Here the goal is a volume per atom of 11.98 Å³ for LaGaO3 (Imma), within 0.01 Å³, and the setting to vary is strain along [001] under uniaxial stress. All runs use MACE-MPA-0+D3(BJ) in MACE. As for the grid, it covers -1.5, -0.75, 0, +0.75 and +1.5 % and nothing in between, since no other settings could be run.

At 0 %, the first calculation comes out at 11.90 Å³.

Here the physics helps: stretching a crystal usually gives it more volume. With the current value too low, the search moves to +0.75 %, giving 11.94 Å³.

Linearly, the last two runs point to about +1.50 %. I used +1.5 %, the nearest setting, and got 11.98 Å³.

Close enough: the result is within tolerance, and three runs were needed in total.